The question here is which of 11 crystals that contain nitrogen has a band gap of 4.2 eV, to within 0.1 eV. We calculate the band gap for one candidate at a time with HSE06 in VASP 6.6.1. Earlier calculations give the following mean nearest-neighbour distances for the candidates.

```
candidate,structure,mean nearest-neighbour distance (Å)
YScAlInN4,P2/m,2.20
Na4P3C4N,Pmm2,1.87
KNO3,R3m,1.57
GaInN2,R-3m,2.19
SiGeN2O,Cc,1.69
Si3Sn3N8,Pm,1.81
GaAl3N4,P3m1,1.90
Mg2HgC3N6,C2/m,1.49
AsNO,Cc,1.73
YAlIn2N4,Cmmm,2.20
SiSn5N8,Pm,1.94
```

In earlier work on crystals that contain nitrogen, the band gap has generally been smaller where the mean nearest-neighbour distance is larger, so we pick candidates with that in mind.

We start with Si3Sn3N8, which gives 3.0 eV. Since the value is too low, a crystal with a smaller mean nearest-neighbour distance comes next. That is KNO3, at 1.57 Å, and it yields 5.1 eV. The linear estimate from the last two results is a mean nearest-neighbour distance of about 1.67 Å. The closest remaining candidate is SiGeN2O, at 1.69 Å, which gives 5.6 eV. With SiGeN2O, the result moves further from the target rather than closer, so the mean nearest-neighbour distance alone cannot guide the search. We keep going. Since the value is too high, a crystal with a larger mean nearest-neighbour distance comes next. That is AsNO, at 1.73 Å, and it yields 4.2 eV. This is the crystal we were looking for, so the search ends here.